This search determines the pressure that brings the mean nearest-neighbour distance of Si3GeC2 (P3m1) to 1.9738 Å, within 0.0010 Å. Calculations use rev-vdW-DF2 and are performed in VASP. Runs are available only at the following settings: 0, 2, 4 and 6 GPa.

First run: setting 6 GPa, result 1.9578 Å. As pressure usually brings the atoms closer together, a value that is too low indicates on which side to continue. The next run uses 4 GPa and yields 1.9658 Å. From a linear estimate the target lies at about 2.0 GPa. At 2 GPa, the nearest available setting, the value is 1.9744 Å. This value lies within the tolerance around the target of 1.9738 Å, so the search stops here.